# Exercise: screening crystals that contain lutetium for a target electronic permittivity

The task is to find, among 9 crystals that contain lutetium, a crystal with an electronic permittivity of 4.047, within 0.040. The electronic permittivity is computed for one candidate after another, using PBE in VASP.

Earlier calculations provide one number per candidate, the minimum direct gap. The table shows them.

```
candidate           minimum direct gap (eV)
NaLuSeS (I4_1md)                      1.965
LuNbSiGeO8 (I-4m2)                    3.029
LaLuAl2O6 (Imm2)                      4.497
CsLuS2 (R-3m)                         2.764
RbLuS2 (R-3m)                         3.096
LaLu2YO6 (P-3m1)                      3.174
LuAlO3 (R-3c)                         5.058
LuF3 (P-3m1)                          7.675
Lu2GaInO6 (P-6m2)                     2.420
```

Earlier results give us a guide for crystals that contain lutetium. In them, the minimum direct gap and the electronic permittivity mostly move in opposite directions. So a larger minimum direct gap points to a lower electronic permittivity.

The search begins with LuF3, which gives 2.362. That value is too low. A smaller minimum direct gap should help, so we try LaLuAl2O6 (4.497 eV). The result is 4.410. A straight line through the last two results puts the target at a minimum direct gap of about 5.060 eV. Of the remaining crystals, LuAlO3 comes nearest, with 5.058 eV. It gives 4.072. This lies within the tolerance. The search therefore stops at this crystal.